The biaxial strain in the (11-20) plane that gives Sn2PbSe2S (P-3m1) a chosen maximum zone-centre phonon frequency without LO shift

Runs with PBEsol in GPAW determine the biaxial strain in the (11-20) plane at which Sn2PbSe2S (P-3m1) has a maximum zone-centre phonon frequency without LO shift of 201.18 cm⁻¹, within 1.00 cm⁻¹. Runs are possible at -3.6, -2.4, -1.2 and 0 % only.

The search begins at 0 %, which yields 196.75 cm⁻¹.

The opening run takes the outermost setting and falls short of the target. No setting lies further out, so the next candidate is -1.2 %. It gives 201.86 cm⁻¹.

This result is close enough to 201.18 cm⁻¹, and the search ends after two runs.